The question here is at which thickness of a film with (001) faces the mean nearest-neighbour distance of Cu (fcc) reaches 2.5240 Å, within 0.0010 Å. We'll answer it with EAM calculations in LAMMPS 22 Jul 2025. The runs are limited to 3.6, 7.2, 10.9 and 14.5 Å, with nothing in between.

We start at 7.2 Å and get 2.5346 Å. We're over the target. To see which way things go, we try 3.6 Å, and that gives 2.5233 Å. This is close enough to 2.5240 Å, within the tolerance, so the search is done after two runs.